Searching crystals that contain aluminium for a chosen formation energy

This search goes through 11 crystals that contain aluminium, calculating one formation energy at a time with PBE in Quantum ESPRESSO, until one comes within 0.060 eV/atom of -1.601 eV/atom. From earlier calculations, the candidates have the following values of volume per atom.

| candidate | structure | volume per atom (Å³) |
|---|---|---|
| Al3CuAg | P3m1 | 16.5 |
| BaHfAl2O6 | R32 | 11.2 |
| GaAlN2 | P4/mmm | 9.1 |
| AlInHgO4 | R3m | 12.9 |
| AlGa2InAs2N2 | Pm | 18.1 |
| Al4W | I4/m | 15.4 |
| Al2Au | antifluorite | 18.5 |
| Al6C3N2 | R-3m | 11.4 |
| Al2NiCu4 | R3m | 12.7 |
| ScAlGa2N4 | P-4m2 | 12.2 |
| Y3Sc2AlN6 | P3m1 | 12.6 |

The choice of candidate is guided by earlier results for crystals that contain aluminium, in which a larger volume per atom mostly came with a higher formation energy.

For Al4W, the first candidate, the calculated formation energy is -0.109 eV/atom.

The value lies above the target. We therefore choose a crystal with a smaller volume per atom, namely BaHfAl2O6 (11.2 Å³), which gives -2.840 eV/atom.

Drawing a straight line through the previous two points, the target should be near a volume per atom of 13.1 Å³. The nearest remaining candidate is AlInHgO4, at 12.9 Å³, which gives -1.578 eV/atom.

That is close enough to -1.601 eV/atom, and the search among the crystals is complete.